At which pressure does the lattice parameter a of GaBAs2 (R3m) equal 3.59 Å, within 0.01 Å? The question is answered by PET-MAD-S 1.6 calculations in UPET 0.3.1. Calculations can be carried out only at the following settings: 0, 3, 6 and 12 GPa.

Starting at 6 GPa, the calculation gives 3.61 Å.

At this stage the result was too high. It is known that pressure usually shortens the lattice parameters. Accordingly, the search moved to 12 GPa, where the calculated value was 3.55 Å.

Between the adjacent settings 6 GPa and 12 GPa the calculated value passes the target of 3.59 Å, but neither result is within the tolerance. Interpolating linearly gives an estimated setting of about 8.0 GPa. The closest result obtained is that for 6 GPa, 3.61 Å.